The question for CdHgSeS (P3m1) is at which biaxial strain in the (0001) plane its volume per atom reaches 27.80 Å³, within 0.04 Å³. We answer it with MACE-MPA-0 calculations in MACE 0.3.16. The calculations can only be run at the following settings: -2.4, -1.6, -0.8 and 0 %.

A first calculation at -1.6 % yields 28.09 Å³. Our current result is too high. We know from physics that stretching a crystal usually gives it more volume. This points to -2.4 % as the next setting, and the calculation gives 27.81 Å³. With this value inside the tolerance, the search is complete after two runs.